## Biaxial strain in the (001) plane needed to reach a target density in In6SbAs4P (Pm)

For In6SbAs4P (Pm), the question is which biaxial strain in the (001) plane gives a density of 5.59 g/cm³, within 0.01 g/cm³. Calculations with r2SCAN, run in VASP 6.6.1, are used to answer it. For this question, results exist at -2, -1, 0, +1 and +2 % only.

The search starts at 0 %, and the value there is 5.43 g/cm³. The value so far is too low. Since stretching a crystal usually lowers its density, the next setting to try is -1 %, which gives 5.50 g/cm³.

From the last two runs, a linear estimate places the target at roughly -2.3 %. The next run is at -2 %, the closest available setting, and yields 5.58 g/cm³. This is within the tolerance, so the search ends here.